For Ga2In4Se5S (single layer), the mean nearest-neighbour distance depends on biaxial strain in its plane. Which value gives 2.5143 Å, within 0.0010 Å? PBEsol calculations in VASP 6.6.1 decide. For this search, the available settings are -1.5, -0.75, 0, +0.75 and +1.5 %. Values in between cannot be calculated.

First try: 0 %. This gives 2.5087 Å.

We know that stretching a crystal usually moves its atoms apart. The current value is too low. This points to +0.75 % as the next setting. The result is 2.5148 Å. The result matches 2.5143 Å within the tolerance. We stop here.